**Locating a crystal of required bulk modulus among crystals of space group Pa-3**

Which of 12 crystals of space group Pa-3 has a bulk modulus of 64.0 GPa, within 8.0 GPa? The bulk modulus is calculated with PBEsol in VASP 6.6.1, one candidate at a time.

For each candidate, the table lists the volume per atom obtained in earlier calculations.

| candidate | volume per atom (Å³) |
|---|---|
| CdTe2 | 30.093 |
| SnO2 | 11.168 |
| OsS2 | 14.702 |
| InAs | 25.615 |
| PtP2 | 15.385 |
| RhS2 | 15.140 |
| WO2 | 10.191 |
| ZnSe2 | 20.276 |
| TiO2 | 9.498 |
| GaAs | 20.795 |
| AuSb2 | 24.741 |
| NiP2 | 13.106 |

For crystals of space group Pa-3, earlier results suggest that a larger volume per atom usually comes with a lower bulk modulus, so the choice follows that trend. For NiP2, chosen first, the result is 165.2 GPa. This is too high, so a crystal with a larger volume per atom is taken next: GaAs, with 20.795 Å³. It gives 68.1 GPa. This crystal is the one sought, and the search ends.